The task is to find the biaxial strain in the (001) plane at which Hf4Si2GeSnO16 (P-4m2) has a density of 7.138 g/cm³, within 0.010 g/cm³, using PBE in VASP. Calculations are available only at -0.75, 0, +0.75 and +1.5 %.

The first run, at +0.75 %, gives 7.066 g/cm³. The value so far is too low. Since stretching a crystal usually lowers its density, the next setting is 0 %, which gives 7.136 g/cm³. The result is within the tolerance, and no further run is needed.